This search looks for the biaxial strain in the (0001) plane that gives NbCrSiC (R3m) a strain normal to the plane of -1.84 %, within 0.20 %. Each run is a calculation with PBEsol in VASP. Runs were possible at a fixed set of values, namely -2, -1, +1 and +2 %.

At -2 %, the first calculation yields 1.72 %. A known effect guides the next step: a crystal that is stretched in a plane usually gets thinner across it. The value so far is too high. So the search moves to -1 %. That run gives 0.86 %. A straight line through the last two runs reaches the target at about +2.1 %. The nearest available setting is +2 %, which gives -1.79 %. The value falls within the tolerance. With three runs, the search is complete.